Among 10 crystals of space group P-6m2, a crystal with an effective electron mass of 0.25 mₑ, within 0.03 mₑ, is sought. Each candidate is calculated in turn with LDA using SIESTA 5.4.2. The table lists the band gap of the candidates, as obtained in earlier calculations.

| candidate | band gap (eV) |
|---|---|
| Mg5HgO6 | 0.4 |
| Al2TeSe | 0.7 |
| YZn3As2P | 0.7 |
| Pb6TeSe5 | 0.8 |
| NaZnCO3F | 2.3 |
| Sr2IBr3 | 3.2 |
| Y2CuAgO4 | 2.5 |
| LiBiO2 | 1.1 |
| BaLiAs | 0.6 |
| Al2CuAgO4 | 1.4 |

The choice of candidates follows a trend seen in earlier results for crystals of space group P-6m2, where a larger band gap mostly goes with a larger effective electron mass.

The first candidate is Al2TeSe, with a calculated effective electron mass of 0.55 mₑ.

This is above the target, so the next candidate has a smaller band gap: Mg5HgO6, with a band gap of 0.4 eV. It gives 0.25 mₑ.

The search ends here, since this crystal meets the target within the tolerance.